The aim is to find, among 11 crystals that contain vanadium, one with a formation energy of -0.316 eV/atom (tolerance 0.030 eV/atom). Candidates are calculated one by one using PBE+D3(BJ) in VASP 6.6.1. The table below lists the mean nearest-neighbour distance of each candidate, taken from earlier calculations.

| candidate | structure | mean nearest-neighbour distance (Å) |
|---|---|---|
| VPtS4 | P2/m | 2.372 |
| VPTe2Se2 | P2/m | 2.545 |
| VSeS | P6_3mc | 2.383 |
| HfVSe3S | P3m1 | 2.536 |
| VInP2I2 | P-6m2 | 2.671 |
| VSnS4 | P2/m | 2.407 |
| V2Pt2Se7S | P3m1 | 2.491 |
| HfVSe4 | P-3m1 | 2.580 |
| VSbAs2Cl2 | P3m1 | 2.672 |
| VPt3Te8 | P2/m | 2.698 |
| VPt2Se6 | P-3m1 | 2.518 |

Earlier results for crystals that contain vanadium show that those with a larger mean nearest-neighbour distance mostly have a higher formation energy, and this guided the choice of candidates. A first calculation for HfVSe4 returns -0.956 eV/atom. The value is below the target, so VPt3Te8 is chosen for its larger mean nearest-neighbour distance of 2.698 Å. Its result is -0.331 eV/atom. The search ends with this crystal, whose result is within the tolerance.